For GaSb (zinc blende), the shear strain between [001] and [110] is varied until the lattice thermal conductivity at 300 K equals 35.30 W/(m K) within 0.20 W/(m K). All runs use r2SCAN in the unnamed code. Calculations are possible at 0, +1.2, +2.4 and +3.6 % and at no other setting.

The search begins at 0 %, which gives 38.75 W/(m K). An extreme setting was used first and produced a result above the target. Only one side of the range is left to search. +1.2 % gave 37.80 W/(m K).

A straight line through the last two runs reaches the target at about +4.4 %. The nearest available setting, +3.6 %, gives 35.25 W/(m K). This is close enough to the target. The search was completed in three runs.